Among 9 crystals of 5 elements, we are looking for one whose effective electron mass is 0.154 mₑ, to within 0.020 mₑ. Each candidate is calculated in turn with PBEsol in VASP. From earlier calculations, we already know the band gap of each candidate. The table below lists these values.

| candidate | structure | band gap (eV) |
|---|---|---|
| Al3Ga2In3As6P2 | Pm | 0.74 |
| Y2Sc4AlGaN8 | P1 | 0.44 |
| MgCdSi4Sn2O12 | C2 | 3.17 |
| Mg4Cd4TeSe3S4 | Imm2 | 1.19 |
| Ta2BiPSe4O4 | Cm | 1.45 |
| Zn4Be2Te2Se3S | Cm | 0.98 |
| Na6Se2ClO8F | Fm-3m | 3.81 |
| BaSrZrHfO6 | Pmmm | 3.36 |
| Ba2SrSi6N2O12 | P3 | 4.62 |

Earlier results for crystals of 5 elements show that those with a larger band gap mostly have a larger effective electron mass as well. We use this to guide the choice among the candidates.

1. The search opens with Na6Se2ClO8F, whose calculated effective electron mass is 0.557 mₑ.
2. Too high. The next candidate should have a smaller band gap, so we pick Zn4Be2Te2Se3S, with 0.98 eV, and get 0.167 mₑ.

This crystal matches the target of 0.154 mₑ, so the search ends after two runs.